At which biaxial strain in the (0001) plane the strain normal to the plane of NaNO3 (R-3c) reaches 2.99 %, within 0.30 %, is determined below by a series of PET-OMAD-S calculations in UPET 0.3.1. The available runs are restricted to the settings -2.4, -1.2, +1.2 and +2.4 %.

Starting at +1.2 %, the calculation returns −1.12 %.
The last value was too low. Because a crystal that is stretched in a plane usually gets thinner across it, the search continued at −1.2 %, where the value is 1.39 %.
The last two results, joined by a straight line, reach the target at roughly −2.7 %. At −2.4 %, the nearest available setting, the result is 2.95 %.
This lies within the tolerance, and the search is complete after three runs.